At which share of N replaced by C does NbN (WC type) have a density of 7.76 g/cm³? A deviation of up to 0.04 g/cm³ is accepted. The search uses r2SCAN calculations run in the unnamed plane-wave code. Calculations can be performed at 0, 25, 50, 75 and 100 % and at no other setting.

At 25 %, the first run gives 8.03 g/cm³.

The value is too high. A single run cannot show the direction. So a second run is made at 50 %, giving 7.87 g/cm³.

By a straight line through the last two points, the target lies near 67 %. 75 % is the nearest setting available. It yields 7.69 g/cm³.

The search ends without a match. The target, 7.76 g/cm³, falls between the results for 50 % and 75 %. These two settings are adjacent. Neither lies within the tolerance. The best result is 7.69 g/cm³, obtained with 75 %. Interpolating linearly gives about 65 %.